It is to be determined at which share of Zn replaced by Mg the lattice parameter a of Zn4SeS3 (Amm2) is 3.852 Å, with a tolerance of 0.007 Å. MACE-MPA-0+D3(BJ) calculations in MACE are used for this. For this question, results can be obtained at 0, 25, 50 and 75 % only.

A first run was made at 50 %, giving 3.942 Å. A second run at 75 % was needed, because the value was too high and one run alone gives no direction. It yielded 3.995 Å. A linear estimate from the last two runs places the target near 8 %. The closest available setting is 0 %, where 3.853 Å was obtained. The value is accepted, since it falls within the tolerance of the target. The search ends after three runs.

A summary of all runs is given below, arranged in the order of their execution.

| share replaced (%) | a (Å) |
|---|---|
| 50 | 3.942 |
| 75 | 3.995 |
| 0 | 3.853 |